## ZrPtSi (half-Heusler): the biaxial strain in the (001) plane for a given mean nearest-neighbour distance

The question is which biaxial strain in the (001) plane brings the mean nearest-neighbour distance of ZrPtSi (half-Heusler) to 2.6334 Å within 0.0006 Å. It is answered by runs with PET-MAD-S 1.6+D3(BJ) in UPET. Runs are possible only at -1.5, -1, -0.5 and 0 %.

At -0.5 %, the first calculation gives 2.6296 Å.

So far the value is too low. It is known that stretching a crystal usually moves its atoms apart. This points to 0 % as the next setting. The result is 2.6334 Å. This meets the target of 2.6334 Å. The search took two runs.